# Matching a wanted Debye temperature within a set of crystals of space group Cm

Among 11 crystals of space group Cm, a crystal with a Debye temperature of 203 K, within 10 K, is sought. The candidates are calculated individually with PBEsol in VASP. The mean nearest-neighbour distance of each candidate is known from earlier calculations and is listed below.

| candidate | mean nearest-neighbour distance (Å) |
|---|---|
| Sc3GaN4 | 2.041 |
| Ga4Sb2AsP | 2.460 |
| MgGeO3 | 1.831 |
| Mg2TeSe | 2.632 |
| ZrHfGe2O8 | 1.865 |
| Cd4SeS3 | 2.540 |
| ZrWMoO8 | 1.810 |
| AsP2N5 | 1.691 |
| Al2GaAs2P | 2.396 |
| MgZnSe2 | 2.476 |
| Al3GaInAs5 | 2.470 |

In earlier results for crystals of space group Cm, the mean nearest-neighbour distance and the Debye temperature mostly move in opposite directions, so that a larger mean nearest-neighbour distance tends to accompany a lower Debye temperature. This informs the choice of candidate.

1. The first candidate is ZrHfGe2O8, with a Debye temperature of 452 K.
2. The result is too high, so a crystal with a larger mean nearest-neighbour distance is taken next: Al2GaAs2P, with a mean nearest-neighbour distance of 2.396 Å. It gives 395 K.
3. Being too high, the last result points to a larger mean nearest-neighbour distance. Mg2TeSe, with 2.632 Å, is calculated next and gives 202 K.

Since the value is sufficiently close to the target of 203 K, this is the crystal that was being looked for. The search required three runs.